Suppose we need AlB7N8 (Pmm2) with a lattice parameter a of 2.5702 Å, within 0.0004 Å. Which pressure achieves this? Calculations with PBE+D3(BJ) in VASP 6.6.1 will tell. Calculations are available only at the following settings: 0, 1, 2 and 3 GPa.

The first run, at 0 GPa, gives 2.5763 Å. Recall that pressure usually shortens the lattice parameters. The value so far being too high, the next run takes 1 GPa, and the result is 2.5731 Å. From a linear estimate based on the last two results, the target lies near 1.9 GPa. At 2 GPa, the closest setting, the result is 2.5703 Å. So 2 GPa is the answer, giving 2.5703 Å.